The maximum zone-centre phonon frequency without LO shift of La2SO2 (P-3m1) is to be brought to 431.32 cm⁻¹, within 1.00 cm⁻¹, by choosing the biaxial strain in the (0001) plane. The calculations use VASP with PBEsol. Calculations can be done at 0, +1.5, +3 and +4.5 % and at no other setting.

A first calculation at 0 % yields 403.71 cm⁻¹.

A value that is too low at the outermost setting leaves a single direction open. The search therefore continues with +3 % and obtains 420.81 cm⁻¹.

A linear estimate from the last two runs puts the target at about +4.8 %. The nearest available setting, +4.5 %, gives 430.69 cm⁻¹.

With this value the target of 431.32 cm⁻¹ is met, and no further run is needed.